### Finding the biaxial strain in the (001) plane that gives CdCuAgSiTe4 (I-4) a chosen density

We look for the biaxial strain in the (001) plane that gives CdCuAgSiTe4 (I-4) a density of 5.551 g/cm³, to within 0.004 g/cm³. Each run is a PET-OMat-S calculation in UPET 0.3.1. Only a limited set of settings is available. It consists of -0.8, 0, +0.8 and +1.6 %.

At +0.8 %, the first run gives 5.577 g/cm³. Here the result is too high. It is known that stretching a crystal usually lowers its density. Following this, we try +1.6 %. It yields 5.553 g/cm³. At +1.6 %, the result of 5.553 g/cm³ meets the target. In total, two runs were made.